## Matching a required density of states near the Fermi level within crystals that contain titanium

Using r2SCAN in the unnamed plane-wave code, we calculate the density of states near the Fermi level of 14 crystals that contain titanium in sequence until one reaches 0.63 states/eV per atom within 0.02 states/eV per atom.

The candidates and their mean nearest-neighbour distance, as obtained in earlier calculations, are:

\begin{tabular}{lr}
\hline
candidate & mean nearest-neighbour distance (Å) \\
\hline
TiNbB4 (P6/mmm) & 1.983 \\
TiAl3 (P4/mmm) & 2.780 \\
Ti5Cu3 (P4/mmm) & 2.685 \\
LaY2TiO6 (P3m1) & 2.230 \\
TiMoGe (I4/mmm) & 2.619 \\
Ti6AlGaC2 (P4/mmm) & 2.249 \\
TiVSiC (R3m) & 2.192 \\
TiTaNbN3 (Amm2) & 2.191 \\
Ti3N2 (R-3m) & 2.089 \\
TiTaMo4 (Cmmm) & 2.714 \\
TiAl2W5 (P-4m2) & 2.554 \\
HfTi3CN3 (P4mm) & 2.105 \\
HfTi2NbN4 (P4/mmm) & 2.148 \\
TiAlPt2 (P4mm) & 2.583 \\
\hline
\end{tabular}

Among crystals that contain titanium, previous calculations indicate that those with a larger mean nearest-neighbour distance tend to have a higher density of states near the Fermi level. The search uses this trend.

Starting with LaY2TiO6, we obtain a density of states near the Fermi level of 0.23 states/eV per atom. To raise the result, the search moves to a larger mean nearest-neighbour distance with TiAl3 (2.780 Å), which gives 0.71 states/eV per atom. Drawing a straight line through the last two results suggests a mean nearest-neighbour distance near 2.688 Å. The nearest remaining candidate is Ti5Cu3 (2.685 Å), giving 0.78 states/eV per atom. Against expectation, the value for Ti5Cu3 moved away from the target, showing that mean nearest-neighbour distance is not all that counts. To lower the result, the search moves to a smaller mean nearest-neighbour distance with TiAl2W5 (2.554 Å), which gives 0.45 states/eV per atom. A straight line through the last two results puts the target at a mean nearest-neighbour distance of about 2.625 Å. Of the remaining candidates, TiMoGe comes nearest (2.619 Å) and gives 0.62 states/eV per atom. No further candidates need to be examined, since this crystal meets the tolerance.